Search over pressure for a chosen c-axis Drude plasma energy of Pt2Si (I4/mmm)

At which pressure does the c-axis Drude plasma energy of Pt2Si (I4/mmm) come to 9.30 eV, within 0.01 eV? Calculations with r2SCAN in the unnamed plane-wave code answer this. At present, the runs are limited to 0, 2, 4, 6 and 8 GPa.

The first run, at 8 GPa, gives 9.47 eV. With the first run at an extreme setting and a result above the target, there is no room to go further out. The search continues with 6 GPa and obtains 9.44 eV. Still short of the target, though in the right direction. Going on to 4 GPa gives 9.43 eV. Since the direction was right but the step too small, 0 GPa comes next, with 9.30 eV. That result is close enough to 9.30 eV, and the search stops after four runs.

Below is a record of each run described so far, listed in the order in which it was carried out.

```
pressure (GPa)  c-axis Drude plasma energy (eV)
8                                          9.47
6                                          9.44
4                                          9.43
0                                          9.30
```